Calculations with PBE in GPAW 26.7.0 locate the biaxial strain in its plane at which the band gap of CoIrCl6 (single layer) comes to 0.917 eV, accepting a deviation of 0.004 eV. We compute this quantity only at 0, +0.75, +1.5 and +2.25 %.

At 0 %, the calculation yields 0.999 eV. Because the first run sits at an extreme setting and its value exceeds the target, every remaining candidate lies on one side. The next run uses +0.75 % and yields 0.971 eV. From a linear estimate, the target lies at about +2.20 %. The nearest setting we can use is +2.25 %, and it yields 0.917 eV. The result meets the tolerance, and no further runs are needed.